Here we have 13 films that contain oxygen, and we look for one with an electron affinity of 4.3 eV, within 0.1 eV. The electron affinity is calculated for one candidate at a time with RPBE in GPAW. A different method, PBE, was used earlier to relax the crystal structures.

The table below lists the band gap for each candidate, taken from earlier calculations.

```json
[
  {"candidate": "Mg5Zn2O7(110)", "crystal structure": "–", "film": "10 Å, Zn at the surface", "band gap (eV)": 1.196},
  {"candidate": "SiGeO4(110)", "crystal structure": "C222_1", "film": "15.2 Å", "band gap (eV)": 4.240},
  {"candidate": "ZnSnO3(100)", "crystal structure": "C2/m", "film": "6.3 Å", "band gap (eV)": 0.721},
  {"candidate": "In2O3(0001)", "crystal structure": "R-3c", "film": "7.4 Å", "band gap (eV)": 1.626},
  {"candidate": "LaLu2YO6(11-20)", "crystal structure": "–", "film": "8 Å, Y at the surface", "band gap (eV)": 2.452},
  {"candidate": "NaAgO(110)", "crystal structure": "half-Heusler", "film": "6.0 Å", "band gap (eV)": 0.498},
  {"candidate": "HfO2(010)", "crystal structure": "P2_1/c", "film": "10.4 Å", "band gap (eV)": 1.684},
  {"candidate": "CsNa2BO3(100)", "crystal structure": "–", "film": "9 Å, O at the surface", "band gap (eV)": 1.678},
  {"candidate": "MgTi2O5(001)", "crystal structure": "Cmcm", "film": "5.1 Å", "band gap (eV)": 2.663},
  {"candidate": "ZrHfO4(010)", "crystal structure": "Pmmn", "film": "7.2 Å", "band gap (eV)": 3.637},
  {"candidate": "ZnCdO2(11-20)", "crystal structure": "P3m1", "film": "6.9 Å", "band gap (eV)": 0.970},
  {"candidate": "SiO2(010)", "crystal structure": "Cc", "film": "8.8 Å", "band gap (eV)": 1.844},
  {"candidate": "Ti2SO3(100)", "crystal structure": "–", "film": "9 Å, S at the surface", "band gap (eV)": 0.232}
]
```

Earlier results tell us something useful about films that contain oxygen: when the band gap is larger, the electron affinity is mostly smaller. This guides which candidate we pick.

We begin with ZrHfO4(010), and the result is 2.2 eV.

We are below the target, which points to a smaller band gap. The next candidate is SiO2(010), with a band gap of 1.844 eV, and it gives 4.3 eV.

This crystal meets the target of 4.3 eV, so no more candidates need to be checked. In total the search took two runs.